We looked for a minimum optical phonon frequency of 57 cm⁻¹, within 2 cm⁻¹, among 14 crystals that contain cadmium. One candidate at a time was calculated with SevenNet-l3i5+D3(BJ) in SevenNet. For each candidate, the volume per atom has been calculated previously. The values are collected below.

| candidate | volume per atom (Å³) |
|---|---|
| GaInCdO4 (R3m) | 13.082 |
| Cd2AsCl (R3m) | 29.059 |
| Cd2AsBr (R3m) | 30.631 |
| CdSnO3 (R32) | 13.267 |
| Cd2SeS (R3m) | 26.973 |
| Cd2AsI (R3m) | 32.570 |
| ScInCdO4 (R3m) | 13.959 |
| CdSnAs2 (I-42d) | 28.316 |
| CdSiAs2 (I-42d) | 23.837 |
| BaCdSO (R3m) | 21.323 |
| Cd7HgSe2S6 (Cm) | 26.248 |
| CdGeAs2 (I-42d) | 25.291 |
| ZnCdTeSe (Pmm2) | 28.330 |
| Mg2CdHg2S5 (I-4m2) | 24.334 |

For crystals that contain cadmium, earlier results indicate that the minimum optical phonon frequency is mostly lower where the volume per atom is larger. The choice of candidates follows this trend.

For the first candidate, ZnCdTeSe, the minimum optical phonon frequency came out as 39 cm⁻¹. The last result fell short of the target. We therefore moved to a smaller volume per atom and calculated BaCdSO (21.323 Å³), obtaining 31 cm⁻¹. The value for BaCdSO moved away from the target, which the rule of thumb did not predict. Other factors besides the volume per atom are involved. Since the value was below the target, we chose a crystal with a smaller volume per atom. The choice was GaInCdO4, at 13.082 Å³, which gave 63 cm⁻¹. A linear estimate from the last two results places the target near a volume per atom of 14.627 Å³. The closest remaining candidate is ScInCdO4 (13.959 Å³), which gave 56 cm⁻¹. It is therefore the crystal that was looked for. The search required four runs.